Using VASP 6.6.1 with PBE, we calculate the formation energy of one candidate at a time until one of the 12 crystals of space group P6_3/mcm that contain antimony comes within 0.020 eV/atom of −0.498 eV/atom. The following table gives the volume per atom for each candidate, as obtained in earlier calculations.

| candidate | volume per atom (Å³) |
|---|---|
| Ho2Hf3CrSb3 | 22.21 |
| La5CoSb3 | 30.08 |
| Sm3VSb5 | 26.15 |
| Zr5CoSb3 | 20.80 |
| Sc5NiSb3 | 21.25 |
| Hf5NiSb3 | 20.24 |
| Zr5NiSb3 | 20.79 |
| Ti5CoSb3 | 17.58 |
| Sc3Mn2Sb3 | 20.72 |
| Zr3Fe2Sb3P | 19.30 |
| La5Sb3 | 33.02 |
| Zr5FeSb3 | 20.86 |

Among crystals of space group P6_3/mcm that contain antimony, a larger volume per atom has mostly gone with a lower formation energy in earlier results. This tells us where to look first. The search starts at La5Sb3, and the formation energy we obtain is −1.013 eV/atom. Since we are below the target, we move to a smaller volume per atom. The candidate is Zr5FeSb3 (20.86 Å³), and it gives −0.628 eV/atom. To bring the result up, we pick a crystal with a smaller volume per atom, namely Ti5CoSb3 at 17.58 Å³. The calculation gives −0.488 eV/atom. That is within the tolerance, so this crystal is the one we wanted.